Strain along [0001] under uniaxial stress as a control on the minimum optical phonon frequency of Cu (hcp)

Which strain along [0001] under uniaxial stress gives Cu (hcp) a minimum optical phonon frequency of 126.01 cm⁻¹, within 0.80 cm⁻¹, is the question here, and calculations with LDA in SIESTA 5.4.2 settle it. Only the settings -1.6, -0.8, 0, +0.8 and +1.6 % enter the calculations, so the answer must come from among them.

A first run at +1.6 % returns 113.90 cm⁻¹. With the first run at the edge of the range and its value too low, every remaining candidate lies on one side. The search turns to +0.8 % and obtains 119.45 cm⁻¹. The linear estimate from the last two runs points to about -0.15 %. We run the nearest available setting, 0 %, and obtain 123.01 cm⁻¹. A linear estimate places the target at about -0.67 %. Taking the nearest available setting, -0.8 %, we obtain 126.13 cm⁻¹. This meets the target of 126.01 cm⁻¹ within the tolerance, so no further runs are needed.

The following table collects each run in turn, from first to last.

\begin{tabular}{lr}
\hline
strain (\%) & min. optical phonon at Γ (cm⁻¹) \\
\hline
1.6 & 113.90 \\
0.8 & 119.45 \\
0 & 123.01 \\
-0.8 & 126.13 \\
\hline
\end{tabular}